### A screen of cadmium-doped crystals for a chosen change in volume per atom

We search 9 cadmium-doped crystals for a change in volume per atom of 2.947 %, within 0.050 %, and calculate the change in volume per atom for one candidate at a time with SevenNet-0 in SevenNet.

Each candidate's distance to the site's neighbours is known from earlier calculations. The values are as follows.

```
candidate     crystal structure                      defect  mean distance to neighbours (Å)
Al2SiO5                    Pnma  Cd-doped, cell of 32 atoms                            2.111
Sc3GaN4                    Pmm2  Cd-doped, cell of 32 atoms                            2.320
KAlTeSe                    Fmmm  Cd-doped, cell of 32 atoms                            2.777
GaInSb2                   P-4m2  Cd-doped, cell of 32 atoms                            2.841
Sc2AlGaIn2N6               Pmm2  Cd-doped, cell of 24 atoms                            2.375
Al10WMo                    P312  Cd-doped, cell of 36 atoms                            2.875
AlGaIn2As4                  R3m  Cd-doped, cell of 32 atoms                            2.647
AlN                 zinc blende  Cd-doped, cell of 54 atoms                            2.152
Al2GaInAsP3                  Cm  Cd-doped, cell of 48 atoms                            2.556
```

Among cadmium-doped crystals, a larger distance to the site's neighbours mostly goes with a smaller change in volume per atom, according to earlier results. This guides which candidate I pick next.

1. For the first candidate, Cd-doped Sc2AlGaIn2N6, we obtain 0.501 %.
2. Because the result is too low, we move to a smaller distance to the site's neighbours and choose Cd-doped AlN (2.152 Å). Its result is 1.823 %.
3. To raise the result, we look for a crystal with a smaller distance to the site's neighbours. Cd-doped Al2SiO5, at 2.111 Å, gives 2.979 %.

That is close enough to 2.947 %, and the search ends with this crystal.